Here we look for a crystal among 15 crystals of four elements with an effective electron mass of 0.658 mₑ, within 0.050 mₑ, calculating the effective electron mass with LDA in GPAW candidate by candidate. All calculations start from structures that had already been relaxed with PBE.

The minimum direct gap of each candidate comes from earlier calculations and is collected in the following table.

| candidate | structure | minimum direct gap (eV) |
|---|---|---|
| Mg6TeSe4S | P3m1 | 1.294 |
| MgZn2CdO4 | Amm2 | 0.636 |
| LiPbBO4 | I-4 | 1.585 |
| SiGePbN4 | Pm | 0.503 |
| B4Sb2AsP | P-42m | 0.861 |
| BaZrAl2O6 | R32 | 3.020 |
| HfSi2GeO8 | Cm | 3.610 |
| Zr2SiGeO8 | Cmmm | 1.101 |
| Al2Ga2AsP3 | Cm | 1.095 |
| Hf2SiPbO8 | P2 | 1.951 |
| LaYAl2O6 | R32 | 4.504 |
| GaAuGeSe4 | I-4 | 0.416 |
| ZrSiGeN4 | Pm | 1.812 |
| Li2TaOF5 | P3_1 | 4.705 |
| SiGeSn2O8 | Immm | 1.026 |

Among crystals of four elements, a larger minimum direct gap has mostly gone with a larger effective electron mass in earlier results. That is a useful guide for picking the next candidate.

Starting with MgZn2CdO4, the calculation gives 0.169 mₑ. Since the result is below the target, a crystal with a larger minimum direct gap comes next. SiGeSn2O8, at 1.026 eV, gives 0.206 mₑ. Too low. Moving to a larger minimum direct gap, the next choice is Mg6TeSe4S (1.294 eV), which yields 0.189 mₑ. With Mg6TeSe4S, the result went the wrong way. The minimum direct gap alone does not decide the outcome, and the search carries on. To bring the value up, a crystal with a larger minimum direct gap is needed. LiPbBO4, with a minimum direct gap of 1.585 eV, gives 0.599 mₑ. A linear estimate based on the last two results gives a minimum direct gap of about 1.627 eV. Since ZrSiGeN4 is nearest among those left, at 1.812 eV, it is calculated next and gives 0.427 mₑ. The result for ZrSiGeN4 moved away from the target, against the rule of thumb, so the minimum direct gap is not all that counts. The search goes on. To bring the value up, a crystal with a larger minimum direct gap is needed. Hf2SiPbO8, with a minimum direct gap of 1.951 eV, gives 0.663 mₑ. The result falls within the tolerance, so this crystal is the answer and no more candidates need checking.